Among 14 crystals of space group Pm, we look for a minimum direct gap of 5.02 eV, within 0.20 eV. Calculations with HSE06 in VASP handle one candidate at a time. Before these calculations, the structures had already been relaxed with LDA. The mean atomic mass of each candidate is known in advance, as the table shows:

| candidate | mean atomic mass (u) |
|---|---|
| Hf5GeN8 | 77 |
| YSc6GaN8 | 34 |
| Si5GeN8 | 23 |
| Cd5Hg3Te8 | 137 |
| YSc6InN8 | 37 |
| Ge2SiN4 | 33 |
| Na2H2SO | 16 |
| TaSbO5 | 55 |
| Ta3NbO10 | 57 |
| GeSn5N8 | 56 |
| TaVO5 | 45 |
| Si3Ge3N8 | 30 |
| Ge3Sn3N8 | 49 |
| Hf3Ge3N8 | 62 |

Past calculations on crystals of space group Pm point to a trend. A higher mean atomic mass mostly comes with a smaller minimum direct gap. This guides the choice of candidates. Starting with Hf5GeN8, we get 2.55 eV. This is below the target. A candidate with a lower mean atomic mass should help, and Ge2SiN4 has one, at 33 u. Its result is 4.76 eV. The last two results define a straight line. It reaches the target at a mean atomic mass of roughly 28 u. Si3Ge3N8, at 30 u, is the nearest candidate left, and it gives 5.06 eV. This crystal matches 5.02 eV closely enough. The search is over.